The aim is to find, among 8 films that contain tellurium, a crystal whose ionisation energy is 4.644 eV within 0.020 eV. Each candidate is calculated in turn with WC in PySCF. The crystal structures had been relaxed beforehand with a different method, PBE. Earlier calculations provide the band gap for every candidate. The following table collects these values.

```
candidate       crystal structure                     film  band gap (eV)
Hg2TeSe(11-20)               P3m1                    9.1 Å          0.842
PbTe(110)               rock salt                    4.6 Å          1.106
GeSnTeS(010)                   Cm                    6.3 Å          0.514
Ge2TeS(010)                    Cm                    8.1 Å          0.939
Ge4SnTe4S(010)                 Cm                    4.2 Å          0.886
Zn3TeSe2(110)                   –  12 Å, Te at the surface          1.294
Pb3TeSe2(010)                C2/m                   20.2 Å          0.332
Cd2TeSe(11-20)               P3m1                    6.8 Å          1.682
```

For films that contain tellurium, earlier results link the band gap to the ionisation energy. Those with a larger band gap mostly have a higher ionisation energy. The search makes use of this trend. For Cd2TeSe(11-20), the first candidate, the ionisation energy is 5.442 eV. The value lies above the target. The next choice is GeSnTeS(010), with a smaller band gap of 0.514 eV. It gives 4.639 eV. The result agrees with the target of 4.644 eV within the tolerance. This crystal is the one looked for.